At which strain along [100] under uniaxial stress does the uniaxial stress of Al2Ga2B3As7 (I-4m2) hit −3.92 GPa, within 0.40 GPa? We find out by running PET-MAD-S 1.6 calculations in UPET. Keep in mind that the calculations can only be done at -2.4, -1.2, +1.2 and +2.4 %.

The first run, at +1.2 %, gives 1.82 GPa. So far the result is too high. We know that more stretching needs more tensile stress, so that points to −2.4 % as the next setting. It gives −3.94 GPa. The search ends here after two runs: −2.4 % gives −3.94 GPa, within tolerance of the target of −3.92 GPa. For the record, an interpolation between runs puts exactly −3.92 GPa at about −2.39 %.